We look for the share of Zr replaced by Hf at which ZrN (rock salt) has an entropy at 298 K of 22.0 J/(K·mol of atoms) (to within 0.2 J/(K·mol of atoms)), using PBEsol in VASP 6.6.1. Runs can be performed at 0, 25, 50, 75 and 100 %, but not at any intermediate setting.

At 75 %, the first result is 21.3 J/(K·mol of atoms). That is below the target. A second run, at 50 %, gives 20.4 J/(K·mol of atoms) and shows the direction. Drawing a straight line through the latest two points puts the target near 94 %. At 100 %, the closest setting, the result is 22.1 J/(K·mol of atoms). That result meets the target of 22.0 J/(K·mol of atoms) within the tolerance, and we stop after three runs.

The table below lists all runs described above, in the order in which they were made.

```
share replaced (%)  entropy at 298 K (J/(K·mol of atoms))
75                                                   21.3
50                                                   20.4
100                                                  22.1
```